## Searching crystals of two elements for a wanted density

The question: which of 8 crystals of two elements has a density of 3.9 g/cm³, within 0.2 g/cm³? The density is calculated with vdW-DF-cx in Quantum ESPRESSO 7.5, one candidate at a time.

The candidates and their known mean atomic mass:

\begin{tabular}{lrr}
\hline
candidate & structure & mean atomic mass (u) \\
\hline
MoB2 & P6/mmm & 39.19 \\
HfC & rock salt & 95.25 \\
YGa2 & P6/mmm & 76.12 \\
CdS & P6\_3mc & 72.23 \\
BAs & P6\_3/mmc & 42.87 \\
CdO & rock salt & 64.20 \\
HfAl & P4/mmm & 102.74 \\
TiAl & P4/mmm & 37.42 \\
\hline
\end{tabular}

Among crystals of two elements, a higher mean atomic mass mostly goes with a higher density. Earlier results show this. It guides which candidate to try next.

The search begins with HfAl, which gives 9.3 g/cm³. We are above the target. We pick a crystal with a lower mean atomic mass. That is CdO, with 64.20 u, and it gives 8.2 g/cm³. Above the target, so we move to a lower mean atomic mass. TiAl (37.42 u) yields 3.9 g/cm³. This crystal is the one sought. The search took three runs.